Target formation energy within crystals of space group I4/mmm that contain oxygen

Which of 11 crystals of space group I4/mmm that contain oxygen has a formation energy of -3.13 eV/atom within 0.08 eV/atom? Formation energy is calculated one candidate at a time with PBEsol in the unnamed plane-wave code. Each candidate's volume per atom is already known from earlier calculations:

```
candidate     volume per atom (Å³)
Sr2ZnCu2S2O2                 15.27
Mg3In2O5F2                   13.12
BaSrZrSnO6                   14.02
In2Pb3O6                     15.86
NaCuO                        14.90
VPb2O4                       13.31
In2Ge3O6                     14.16
HgO                          14.12
Na2La2Ti3O10                 12.27
Ba2Mn3As2O2                  17.32
In2Sn3O6                     15.38
```

Earlier results for crystals of space group I4/mmm that contain oxygen show that a larger volume per atom mostly goes with a higher formation energy. This guides the choice of candidates.

1. In2Sn3O6 first. Its formation energy comes out as -1.08 eV/atom.
2. The result is too high, which points to a smaller volume per atom. The next candidate is therefore Na2La2Ti3O10, with a volume per atom of 12.27 Å³, and it gives -3.09 eV/atom.

Na2La2Ti3O10 meets the target with -3.09 eV/atom, after two runs.